Ru (hcp): setting the mean nearest-neighbour distance by pressure

The aim is to find the pressure at which the mean nearest-neighbour distance of Ru (hcp) reaches 2.632 Å, to within 0.001 Å. Calculations with SCAN in VASP are used for this. No settings other than 0, 1.5, 3 and 4.5 GPa are available for calculation.

A first run at 4.5 GPa yields 2.622 Å. 3 GPa is chosen next because the value is too low and pressure usually brings the atoms closer together. It gives 2.625 Å. A linear estimate from the last two runs puts the target near −0.5 GPa. The closest setting available, 0 GPa, gives 2.632 Å. That meets the target of 2.632 Å within the tolerance, and the search stops after three runs.

For reference, the runs are tabulated here in the sequence in which they were made.

```
pressure (GPa)  mean nearest-neighbour distance (Å)
4.5                                           2.622
3                                             2.625
0                                             2.632
```